Adjusting the share of Ti replaced by Nb to set the lattice parameter a of Ti3Al5Co4 (Pm)

We seek the share of Ti replaced by Nb at which Ti3Al5Co4 (Pm) has a lattice parameter a of 5.3789 Å, to within 0.0030 Å, and determine it with r2SCAN calculations in the unnamed plane-wave code. Only a discrete set of settings can be examined here, namely 0, 33.3, 66.7 and 100 %.

A first calculation at 100 % yields 5.3712 Å.

Because the opening run used a setting at the end of the range and fell short, every remaining candidate lies on a single side of it. We take 33.3 % next and obtain 5.3952 Å.

A straight line through the last two runs reaches the target at about 79 %. The nearest setting available is 66.7 %, which gives 5.3794 Å.

With this result inside the tolerance, the search is complete. It took three runs.